# Screening crystals that contain niobium for a specified formation energy

The question considered is which of 11 crystals that contain niobium reaches a formation energy of -0.6254 eV/atom, with a tolerance of 0.1000 eV/atom. The formation energy is computed candidate by candidate, with r2SCAN in the unnamed plane-wave code.

The mean nearest-neighbour distance of each candidate is known from earlier calculations and is listed below.

| candidate | mean nearest-neighbour distance (Å) |
|---|---|
| NbW2CN2 (Cm) | 2.1742 |
| Ti6Ta5NbAl12 (I4/mmm) | 2.8163 |
| NbCrC2 (P-6m2) | 2.1121 |
| HfTaNbRu3 (P4mm) | 2.7233 |
| TaNbC (P-3m1) | 2.1910 |
| Ti5NbO10 (Amm2) | 1.9316 |
| Ti2Nb2CN3 (P4mm) | 2.1255 |
| Ta3Nb3Co4Cu2 (I4/mmm) | 2.6563 |
| TiNb2N3 (Cmcm) | 2.1718 |
| LiLaNb2O7 (I-4m2) | 2.0119 |
| Nb3Pd (Cmmm) | 2.7731 |

In earlier results for crystals that contain niobium, the formation energy was mostly higher when the mean nearest-neighbour distance was larger. This tendency is used to select among the candidates.

1. The search starts with LiLaNb2O7, which gives -3.0685 eV/atom.
2. Too low, so the search moves to a larger mean nearest-neighbour distance. HfTaNbRu3, with 2.7233 Å, gives -0.4745 eV/atom.
3. On a straight line through the last two points, the target corresponds to a mean nearest-neighbour distance of approximately 2.6819 Å. The nearest remaining crystal, Ta3Nb3Co4Cu2 (2.6563 Å), gives 0.0643 eV/atom.
4. The result for Ta3Nb3Co4Cu2 moved away from the target, contrary to the rule of thumb. The mean nearest-neighbour distance therefore does not determine the outcome alone. To bring the result down, a crystal with a smaller mean nearest-neighbour distance is chosen, namely TaNbC at 2.1910 Å, and it yields -0.6726 eV/atom.

This crystal is the one that was sought, and the search ends here.